Which of 11 crystals that contain tantalum has a formation energy of -2.550 eV/atom, within 0.100 eV/atom? The formation energy is calculated for one candidate at a time, with revPBE in SIESTA. Already available for all candidates is the mean atomic mass, shown in the table.

| candidate | structure | mean atomic mass (u) |
|---|---|---|
| K2TaNbO6 | P4/mmm | 44.80 |
| ZrTaC2 | P4/mmm | 74.05 |
| TaNbSb2 | Imm2 | 129.34 |
| TaZn2 | cubic Laves | 103.90 |
| TiTaO4 | Cmmm | 48.80 |
| LuYTa2O8 | P2 | 62.81 |
| TaNbN2 | Imm2 | 75.47 |
| TaNbN2 | Pmm2 | 75.47 |
| TaNb2VN4 | R3m | 59.22 |
| TiTaC2 | P4/mmm | 63.21 |
| HfTaC2 | P4/mmm | 95.87 |

Among crystals that contain tantalum, a higher mean atomic mass mostly goes with a higher formation energy, according to earlier results. The search uses this to choose the next candidate.

Calculating TaZn2 first gives a formation energy of -0.079 eV/atom. The result lies above the target. The next candidate therefore has a lower mean atomic mass: K2TaNbO6, at 44.80 u, which gives -2.506 eV/atom. This is the crystal that was sought, and no further candidates need to be checked.